**Tuning the minimum direct gap of InSe (P6_3/mmc) by strain along [11-20] under uniaxial stress**

For InSe (P6_3/mmc) I look for the strain along [11-20] under uniaxial stress that brings the minimum direct gap to 0.943 eV within 0.007 eV. The runs are r2SCAN+D3(BJ) calculations done in the unnamed code. Calculations can be done at -1, -0.5, 0, +0.5 and +1 % and at no other settings.

A first calculation at 0 % yields 0.875 eV. The value is below the target. A single run does not tell me the direction, so I try -1 % next and get 0.942 eV. The result falls inside the tolerance, and I stop the search at this point.